The aim is the pressure that brings the lattice parameter b of ZrHf2TiO8 (Pmm2) to 7.043 Å within 0.002 Å. The calculations use r2SCAN in VASP 6.6.1. Calculations are available only at 0, 1.5, 3 and 4.5 GPa.

We begin at 0 GPa, which gives 7.074 Å.

The value so far is too high. Since pressure usually shortens the lattice parameters, the next run used 1.5 GPa, which gave 7.056 Å.

A straight line through the two most recent points meets the target near 2.6 GPa. The run at 3 GPa, the nearest possible setting, yields 7.043 Å.

This value falls within the tolerance, and no further runs are needed.